Search over 10 crystals that contain phosphorus. Target density: 3.268 g/cm³ within 0.100 g/cm³. Each candidate is a separate WC calculation in Quantum ESPRESSO.

Known mean atomic mass of each candidate:

```
candidate        mean atomic mass (u)
Al2InP3 (P3m1)                     44
GaBAsP (Pmm2)                      47
AlInAsP (P3m1)                     62
SnP (rock salt)                    75
In2SbP (P-4m2)                     96
B2PN (P-4m2)                       17
Ga3P2N (I-4m2)                     48
K3P (Fm-3m)                        37
ScAlP2 (P3m1)                      33
AlGaPN (P3m1)                      35
```

Known trend for crystals that contain phosphorus: mean atomic mass and density mostly rise together. The choice of candidates follows this.

First: AlGaPN. Result: 3.902 g/cm³. That is too high. Next comes a crystal with a lower mean atomic mass: B2PN, at 17 u. It gives 3.205 g/cm³. This is the crystal the search was for. The search ends.